Finding the thickness of a film with (100) faces that gives AlCu (C2/m) a prescribed density of states near the Fermi level

For AlCu (C2/m), the density of states near the Fermi level depends on the thickness of a film with (100) faces. The aim is to find the setting that gives 0.28 states/eV per atom within a tolerance of 0.01 states/eV per atom, and PBE calculations in the unnamed code are used for this. Calculations can be carried out at the following settings only: 4, 8.9, 13.9 and 18.9 Å.

The first run, at 4 Å, gives 0.47 states/eV per atom.

The first run was made at the extreme setting, and the value obtained is too high. Only settings on one side remain, so 13.9 Å is taken next. It gives 0.28 states/eV per atom. The required value, 0.28 states/eV per atom, is reproduced within the tolerance, and the search is concluded.